**A screen of crystals of space group P1 that contain oxygen for a target shear modulus**

Candidates are calculated one after another until one has a shear modulus of 75.68 GPa, within 2.00 GPa. The pool holds 11 crystals of space group P1 that contain oxygen. The method is PBE in the unnamed plane-wave code. The table below lists one value per candidate. That value is the formation energy, taken from earlier calculations.

```
candidate    formation energy (eV/atom)
ScAlGa6O12                        -2.13
In4AsPO10                         -1.59
ZrHf3O8                           -3.45
CaAlGa3O7                         -2.31
TiSi2GeN4O2                       -1.35
Ca2Al7GaO14                       -2.91
NbVZnCdO7                         -2.08
ScInSiGeO7                        -2.36
Li2CuWMoO8                        -1.89
SiGe2SnO8                         -1.81
SiGeSnO6                          -1.88
```

The choice of candidate follows a rule for crystals of space group P1 that contain oxygen. In earlier results, a higher formation energy mostly came with a lower shear modulus.

Candidate one is SiGe2SnO8. The calculated value is 20.35 GPa. The value is too low. The search moves to a lower formation energy. For ZrHf3O8, with -3.45 eV/atom, the result is 102.18 GPa. The linear estimate from the last two results is a formation energy of roughly -2.92 eV/atom. Ca2Al7GaO14, with -2.91 eV/atom, is the closest of those left, and its result is 43.91 GPa. The search ends without a match. The results so far and the rule that guided the search place the wanted formation energy between -3.45 eV/atom and -2.91 eV/atom. No untried candidate has a formation energy in that range. The closest result was that of ZrHf3O8, at 102.18 GPa.